In this example we search for a value of the biaxial strain in the (001) plane. At that value, the band gap of Ta2O5 (Pmmn) should be 4.425 eV, give or take 0.010 eV. We use DSH in VASP 6.6.1 for every run. The structures used here were not relaxed with the same method. They were relaxed beforehand with r2SCAN. Only the following settings can be chosen for a run: 0, +1.5, +3 and +4.5 %.

Let us start with 0 %. The result is 4.734 eV. The first run sat at one end of the range of settings, and its result came out too high. That leaves settings on one side only. The next run, at +3 %, gives 4.422 eV. The result is close enough to the target of 4.425 eV. We can stop the search now. For a finer answer, interpolate between the runs. This gives about +2.97 % for exactly 4.425 eV.